# Which of the crystals that contain indium meets a target volume per atom

Which of 12 crystals that contain indium has a volume per atom of 21.676 Å³, within 0.700 Å³? The volume per atom is calculated with PBE+D3 in GPAW 26.7.0, one candidate at a time.

The table below gives the known mean atomic mass of each candidate.

<table>
<tr><th>candidate</th><th>mean atomic mass (u)</th></tr>
<tr><td>AlGa2In2P5 (Cm)</td><td>55</td></tr>
<tr><td>LaIn3 (Cu3Au type)</td><td>121</td></tr>
<tr><td>Mg2Ga3InO8 (R-3m)</td><td>36</td></tr>
<tr><td>Ga3InAs4 (P-43m)</td><td>78</td></tr>
<tr><td>InSb (zinc blende)</td><td>118</td></tr>
<tr><td>InTe (rock salt)</td><td>121</td></tr>
<tr><td>Ga3InSb4 (P-43m)</td><td>101</td></tr>
<tr><td>GaInAs2 (Cm)</td><td>84</td></tr>
<tr><td>AlInAs2 (R3m)</td><td>73</td></tr>
<tr><td>InS (P6_3/mmc)</td><td>73</td></tr>
<tr><td>GaInSeS (P3m1)</td><td>74</td></tr>
<tr><td>Ga3InN4 (P-43m)</td><td>48</td></tr>
</table>

Earlier results for crystals that contain indium show that those with a higher mean atomic mass mostly have a larger volume per atom, which helps guide the choice.

1. We start with GaInSeS. Its volume per atom comes out at 25.840 Å³.
2. Above target. Next is AlGa2In2P5, chosen for its lower mean atomic mass (55 u), and it gives 22.647 Å³.
3. A linear estimate from the last two results points to a mean atomic mass of about 49 u. The closest remaining candidate is Ga3InN4 (48 u), which gives 12.842 Å³.

The results so far, together with the search rule, narrow the wanted mean atomic mass to between 48 u and 55 u. Unfortunately, no candidate left to try falls there, so the search ends here. The closest value we saw was 22.647 Å³, for AlGa2In2P5.